The task is to find, among 12 crystals with the antifluorite structure, a crystal with a bulk modulus of 125.3 GPa. The tolerance is 3.0 GPa. The calculations use PET-MAD-S 1.6 in UPET 0.3.1, one candidate at a time.

The following table lists the mean nearest-neighbour distance of the candidates. Each value is taken from earlier calculations.

| candidate | mean nearest-neighbour distance (Å) |
|---|---|
| Mg2Ge | 2.76 |
| Cd2C | 2.52 |
| Zn2Sn | 2.75 |
| Al2Pd | 2.56 |
| Ga2Au | 2.64 |
| Ga2Pt | 2.58 |
| In2Au | 2.85 |
| Zn2C | 2.22 |
| Zn2Si | 2.54 |
| Zn2Pt | 2.57 |
| In2Pt | 2.77 |
| Al2Au | 2.61 |

We use a rule from earlier results for crystals with the antifluorite structure. In these crystals, the bulk modulus mostly falls as the mean nearest-neighbour distance rises. So a larger mean nearest-neighbour distance points to a lower bulk modulus.

1. Zn2C is the first candidate. It gives a bulk modulus of 151.2 GPa.
2. The result is too high. The search moves to a larger mean nearest-neighbour distance. The next candidate is Zn2Si, at 2.54 Å. It yields 73.0 GPa.
3. This is below the target. A smaller mean nearest-neighbour distance should help. Cd2C has a mean nearest-neighbour distance of 2.52 Å, and its result is 96.6 GPa.

This search did not find a suitable crystal. For the target of 125.3 GPa, the wanted mean nearest-neighbour distance should lie between 2.22 Å and 2.52 Å. This range follows from the results so far and from the rule used in the search. No candidate still to be tried falls in it. The closest result in three runs was 151.2 GPa, found for Zn2C.